## Locating a crystal with a given band gap among crystals that contain cadmium

Here, 15 crystals that contain cadmium are candidates. One of them should have a band gap of 1.75 eV, within 0.09 eV. The candidates are calculated one by one with PBE0@PBE, using GPAW. A separate method, PBEsol, was used earlier to relax the structures.

The table below gives the known mean atomic mass of every candidate.

```
candidate	mean atomic mass (u)
MgZn4CdO6 (C2)	41.19
MgCdO2 (P-4m2)	42.18
MgZn2CdS4 (P3m1)	49.46
Cd3Se2S (I-4m2)	87.87
In2CdSe4 (Ama2)	93.99
Zn3Cd3Te5Se (Cm)	104.20
Cd4TeSe2S (Pm)	95.91
CdSeO4 (Pmn2_1)	42.56
Mg2Zn3Cd3O8 (P3m1)	44.37
Zn3Cd3SeS5 (Cm)	64.39
Zn6CdHgS8 (P3m1)	60.11
Mg2ZnCdO4 (P4mm)	36.30
Zn2Cd2SeS3 (P3m1)	66.34
ZnCdSeS (Pmc2_1)	72.21
Mg2CdS3 (I-4m2)	42.87
```

For crystals that contain cadmium, earlier results indicate that a higher mean atomic mass mostly goes with a smaller band gap. The candidates are chosen with this in mind.

A first calculation is made for MgZn4CdO6. It gives 3.15 eV. The value is too high. The next candidate, ZnCdSeS, has a higher mean atomic mass (72.21 u). For it, 2.75 eV is obtained. This is too high. So a crystal with a higher mean atomic mass is taken next: Cd4TeSe2S, with 95.91 u. It gives 1.79 eV. This crystal meets the requirement. The search is finished after three runs.